This search varies the biaxial strain in its plane for Ge2Sn2P2IBr (single layer) until its band gap comes within 0.01 eV of 0.84 eV. Each run uses PBEsol in GPAW 26.7.0. Runs are possible only at -1.5, -0.75, 0 and +1.5 %.

Starting at 0 %, the calculation returns 0.91 eV. This exceeds the target, but one result cannot say which way to move. A second run at -1.5 % gives 0.76 eV. By a straight line through the two latest runs, the target falls at about -0.70 %. The closest setting, -0.75 %, yields 0.84 eV. This meets the target of 0.84 eV within the tolerance, and the search stops.